Which of 10 crystals that contain magnesium has a minimum direct gap of 4.8 eV, within 0.1 eV? To answer this, the minimum direct gap is calculated with PBE+D3 in Quantum ESPRESSO 7.5 for one candidate after another. For each candidate, the volume per atom has been calculated before. These values are collected in the table below.

| candidate | structure | volume per atom (Å³) |
|---|---|---|
| MgZnO2 | R-3m | 9.7 |
| MgO | rock salt | 9.4 |
| MgZnCdS3 | P3m1 | 22.4 |
| MgZnO2 | P3m1 | 12.1 |
| MgSnO2 | P4mm | 17.3 |
| MgZnTe2 | P-4m2 | 30.8 |
| MgZnCdTe3 | P3m1 | 32.1 |
| MgZnO2 | R3m | 12.1 |
| MgIn2O4 | spinel | 13.0 |
| Mg3P2 | Pn-3m | 21.1 |

Among crystals that contain magnesium, a larger volume per atom has mostly gone together with a smaller minimum direct gap in earlier results, and the search uses this to choose the next candidate.

1. We start with MgZnO2 (R-3m), which gives 2.9 eV.
2. This is too low, so the next candidate has a smaller volume per atom: MgO, whose volume per atom is 9.4 Å³. It gives 4.7 eV.

The result lies within the tolerance, which makes this the crystal the search set out to find.